## Adjusting the pressure to reach a set linear thermal expansion coefficient at 300 K in ScS (rock salt)

The pressure at which the linear thermal expansion coefficient at 300 K of ScS (rock salt) attains 10.21 ×10⁻⁶/K, within 0.20 ×10⁻⁶/K, was located by means of PBEsol calculations in Quantum ESPRESSO 7.5. Runs are available at 0, 2.5, 5 and 7.5 GPa and at no other settings.

The first calculation, at 7.5 GPa, gave 8.97 ×10⁻⁶/K. The result at the limiting setting was too low, which left a single direction open for the search. The value obtained with 5 GPa was 9.83 ×10⁻⁶/K.

The change was in the correct direction but insufficient, and we therefore proceeded to 2.5 GPa, which yielded 10.86 ×10⁻⁶/K. Although the target of 10.21 ×10⁻⁶/K is bracketed by the results for 2.5 GPa and 5 GPa, two neighbouring settings, neither lies within the tolerance, so the search stops without a match. The closest result is 9.83 ×10⁻⁶/K, obtained with 5 GPa. Interpolating linearly, the target would be reached at roughly 4.1 GPa.